The question here is at which strain along the line at right angles to a shortest lattice vector under uniaxial stress the film height of CuI (single layer) reaches 3.36 Å, within 0.01 Å. We answer it with PBE calculations in ABINIT 10.8.3. The calculations are restricted to the following settings: -3, -1.5, 0, +1.5 and +3 %.

A first calculation at 0 % gives a value of 3.43 Å. Because the value lies above the target and the direction is not yet known, we add a run at -3 %. It yields 3.49 Å. A straight line through the last two runs reaches the target at about +3.5 %. The nearest available setting is +3 %, which gives 3.35 Å. Since this matches the target of 3.36 Å within the tolerance, no further runs are needed.